**The minimum direct gap across crystals that contain aluminium and the search for a match**

Our target is a minimum direct gap of 1.10 eV, within 0.10 eV, among 8 crystals that contain aluminium. Candidates are calculated one at a time with PW91 in SIESTA. The crystal structures had been relaxed with LDA before these calculations. We start from the mean atomic mass, known in advance for all candidates:

| candidate | structure | mean atomic mass (u) |
|---|---|---|
| AlB5N6 | Cm | 13.8 |
| Al2S3 | R-3 | 30.0 |
| Al2InSb3 | P3m1 | 89.0 |
| AlBAs2 | R3m | 46.9 |
| ScAl3N4 | P-43m | 22.7 |
| AlGaO3 | R3c | 28.9 |
| Y3Al5N8 | Cmm2 | 32.1 |
| Al3BN4 | P-43m | 18.5 |

In earlier results for crystals that contain aluminium, candidates with a higher mean atomic mass mostly had a smaller minimum direct gap, so we let the mean atomic mass steer the search. First in line is AlB5N6. Its minimum direct gap is 5.68 eV. The result exceeds the target, which points to a higher mean atomic mass. We therefore take Al2InSb3 (89.0 u) and obtain 1.05 eV. The result falls within the tolerance, so this is the crystal the search was after.